**Search over biaxial strain in the (100) plane for a wanted strain normal to the plane of NiCu3 (Cmmm)**

At which biaxial strain in the (100) plane does the strain normal to the plane of NiCu3 (Cmmm) reach 1.04 % within 0.20 %? Determined by calculations with PBEsol in VASP. Calculations can be run at -2.4, -1.2, +1.2 and +2.4 % and at no other settings.

At −2.4 %: 2.48 %. As a crystal that is stretched in a plane usually gets thinner across it, a value that is too high points to −1.2 %. That run gives 1.17 %. That matches 1.04 % within tolerance, and the search stops here, after two runs.